Searching crystals that contain strontium for a target formation energy

Which of these 14 crystals that contain strontium reaches a formation energy of -2.6233 eV/atom, to within 0.1000 eV/atom? To find out, we run LDA calculations in VASP, one crystal after another. Here is the volume per atom for each candidate, as found in earlier calculations.

| candidate | structure | volume per atom (Å³) |
|---|---|---|
| SrNbSeO2 | P4/mmm | 16.7 |
| Sr2NbAlO6 | P4/mmm | 11.7 |
| SrZr2PbO6 | Pmm2 | 14.0 |
| Sr2ScNbO6 | Amm2 | 12.9 |
| Sr4BiSb | I4mm | 35.6 |
| SrHf2SnO6 | Amm2 | 13.6 |
| SrLiSb | Pnma | 25.6 |
| SrCaPt3O8 | R3m | 13.3 |
| SrGeO3 | cubic perovskite | 10.9 |
| SrZn2Ag2 | I4/mmm | 20.1 |
| Sr3W2O9 | R-3c | 12.6 |
| Ba2Sr2BiSb | Imm2 | 38.5 |
| SrClF | P4/nmm | 18.4 |
| SrCdCuO3 | Imm2 | 12.7 |

In earlier results for crystals that contain strontium, the formation energy was mostly higher where the volume per atom was larger. We use that to pick the next candidate.

For Sr4BiSb, the first candidate, we get -0.8764 eV/atom.

Too high, so we pick a candidate with a smaller volume per atom. SrZn2Ag2 has 20.1 Å³ and gives -0.2047 eV/atom.

This did not go as the rule of thumb suggested: SrZn2Ag2 took us further from the target, so there is more to it than the volume per atom. We need to come down, so we try SrGeO3, whose volume per atom of 10.9 Å³ is smaller. The calculation gives -2.6493 eV/atom.

This is the crystal we were looking for, and the search ends here.